### Finding the biaxial strain in the (001) plane that gives CaHf2O5 (Cmcm) a chosen minimum direct gap

The target is a minimum direct gap of 4.51 eV for CaHf2O5 (Cmcm), within 0.02 eV, and the variable to adjust is the biaxial strain in the (001) plane. Each run was a calculation with LDA in VASP. In practice, runs were possible at the following settings and no others: -1.5, -0.75, 0, +0.75 and +1.5 %.

The first run, at 0 %, gives 4.72 eV.

This is too high, and one run does not show which way to go, so a second run was made at -1.5 %. It gives 4.89 eV.

A linear estimate from the last two runs puts the target at roughly +1.85 %, so the next run was at +1.5 %, the closest setting available. It gives 4.51 eV.

This lies close enough to the target of 4.51 eV, and the search was therefore stopped after three runs.